At which pressure does the change in volume per atom of Si3GeSnC3 (P3m1) come to -1.69 %, within a tolerance of 0.10 %? Calculations with rev-vdW-DF2, carried out in VASP, are used to answer this. Runs were possible at 1, 2, 3 and 4 GPa only, and the discussion below is confined to these settings.

At 3 GPa, the initial calculation yields a value of -2.56 %. The value lies below the target. To establish the direction of the dependence, the calculation is repeated at 4 GPa, where the result is -3.34 %. Linear estimation from the two latest runs suggests a setting of about 1.9 GPa. The nearest available choice, 2 GPa, is calculated next and yields -1.75 %. With this result, the target of -1.69 % is met within the tolerance, and the search concludes after three runs.